Target: a surface energy of 0.990 J/m² for LaHS (P4/nmm), within 0.010 J/m². I vary the thickness of a film with (100) faces and calculate with r2SCAN, using VASP 6.6.1. I can only run the calculation at 4.1, 8.1, 12.2 and 16.3 Å.

Starting point 16.3 Å. Result: 1.034 J/m².

Since the first run sat at an extreme setting and gave too high a value, only one direction is left to search. The next run used 8.1 Å. It gave 0.993 J/m².

This result is within the tolerance, so no further runs are needed.